**Identifying a crystal with a specified formation energy among crystals of space group I4/mmm**

Calculations with PBEsol in VASP were used to find which of 11 crystals of space group I4/mmm has a formation energy of -1.05 eV/atom, within 0.10 eV/atom. We calculated one candidate at a time.

The table below lists the mean nearest-neighbour distance of each candidate, taken from earlier calculations.

\begin{tabular}{lr}
\hline
candidate & mean nearest-neighbour distance (Å) \\
\hline
Li3Pd & 2.67 \\
HfTi2CN2 & 2.11 \\
ScAl2InAs4 & 2.71 \\
SrAl2Ag2 & 2.78 \\
HfTi2O6 & 2.10 \\
BaGe2P2 & 2.70 \\
Hf3Nb2O10 & 2.16 \\
ZrCo2Si2 & 2.35 \\
Ti2Nb3N5 & 2.13 \\
Bi2SeO2 & 2.50 \\
InCd2 & 2.87 \\
\hline
\end{tabular}

For crystals of space group I4/mmm, earlier results indicate that the formation energy is mostly higher where the mean nearest-neighbour distance is larger. The choice of candidates follows this trend.

The first candidate was Hf3Nb2O10, with a formation energy of -3.14 eV/atom. To raise the result, the next candidate needed a larger mean nearest-neighbour distance. ScAl2InAs4, with 2.71 Å, gave -0.36 eV/atom. Drawing a straight line through the last two results gives a mean nearest-neighbour distance of about 2.57 Å for the target. We chose Bi2SeO2, at 2.50 Å, and obtained -1.05 eV/atom. It is therefore the crystal that was looked for. The search required three runs.